Which pressure gives CO2 (P6_222) the wanted lattice parameter c

This entry searches for the pressure at which CO2 (P6_222) has a lattice parameter c of 4.5857 Å, within 0.0020 Å. All runs use r2SCAN in the unnamed code. Runs are available only at 0, 3, 6, 9 and 12 GPa.

First run: 0 GPa, giving 4.6235 Å.

Current value: too high. It is known that pressure usually shortens the lattice parameters. That points to 3 GPa, which gives 4.6128 Å.

A linear estimate from the last two runs puts the target at about 10.6 GPa. The next run is at 12 GPa, the nearest setting. Result: 4.5855 Å.

That is close enough to 4.5857 Å. Search done after three runs.